**Finding the strain along [001] under uniaxial stress that gives InTe (I4/mcm) its desired minimum direct gap**

At which strain along [001] under uniaxial stress does the minimum direct gap of InTe (I4/mcm) reach 0.43 eV, within 0.01 eV? Calculations with HSE06 in the unnamed code are used to answer this question. The geometries were not optimised in these calculations but taken from an earlier relaxation with r2SCAN. Within this study, a crystal can be computed at 0, +0.8, +1.6 and +2.4 % only.

A first calculation at 0 % yields 0.38 eV.

The search began at the very edge of the available settings, and that first result fell short. The next step was therefore +0.8 %, and it produced 0.40 eV.

Direction correct, distance too short: the next run goes on to +1.6 % and gives 0.43 eV.

This meets the target within the tolerance, and three runs were needed in all.

The following table summarises each of these runs in turn, from the first to the last.

| strain (%) | minimum direct gap (eV) |
|---|---|
| 0 | 0.38 |
| 0.8 | 0.40 |
| 1.6 | 0.43 |